I search 13 crystals that contain platinum for a formation energy of -0.1362 eV/atom, within 0.0300 eV/atom. Each candidate gets its own SevenNet-0 calculation in SevenNet.

We already have the volume per atom for every candidate from earlier calculations. They are:

| candidate | volume per atom (Å³) |
|---|---|
| Pt4Si3Ge (Pm) | 15.949 |
| MnCoNiPt (Pmm2) | 12.247 |
| NiPt3Si4 (P2_1/m) | 14.625 |
| Fe2NiPt (R-3m) | 12.997 |
| FeCoPtRh (Pmmm) | 13.177 |
| Fe5Ni4Pt (P4/mmm) | 11.897 |
| Al7Pt3 (Im-3m) | 17.109 |
| NiPtSiGe (Pmc2_1) | 14.487 |
| ZrPtPb3O7 (I4mm) | 15.211 |
| Ni2PdPt (I4/mmm) | 13.347 |
| Fe3Co2Pt (P4/mmm) | 12.177 |
| MnFe2Ni2Pt3 (Cmmm) | 12.871 |
| Al3NiPt (P3m1) | 15.126 |

Earlier results for crystals that contain platinum show that those with a larger volume per atom mostly have a lower formation energy, and I use that to guide the choice.

1. First comes Fe5Ni4Pt. Its formation energy is -0.0309 eV/atom.
2. The value is too high. Next is MnCoNiPt, with a larger volume per atom of 12.247 Å³, and it gives -0.0744 eV/atom.
3. Going by a straight line through the last two results, the target lies near a volume per atom of 12.744 Å³. The closest remaining candidate is MnFe2Ni2Pt3, at 12.871 Å³, which gives -0.1220 eV/atom.

That is within the tolerance, so this is the crystal the search was for.